Search over strain along [11-20] under uniaxial stress for a target minimum direct gap in Mg2Cd4Te3Se3 (P3m1)

At which strain along [11-20] under uniaxial stress does the minimum direct gap of Mg2Cd4Te3Se3 (P3m1) come to 0.855 eV, within 0.006 eV? Calculations with r2SCAN in VASP are used to answer this. Structures used here come from an earlier relaxation with PBEsol. Only the settings -2.4, -1.6, -0.8 and 0 % were available for the runs.

The first run, at 0 %, gives 0.968 eV. A value above the target came from the very first run, which used an extreme setting. Only the settings on the opposite side are left, and -1.6 % is tried next, giving 0.894 eV. The last two runs, joined by a straight line, point to about -2.44 %. The run is made at -2.4 %, the nearest available setting, with a result of 0.852 eV. This is within the tolerance, and the search ends after three runs.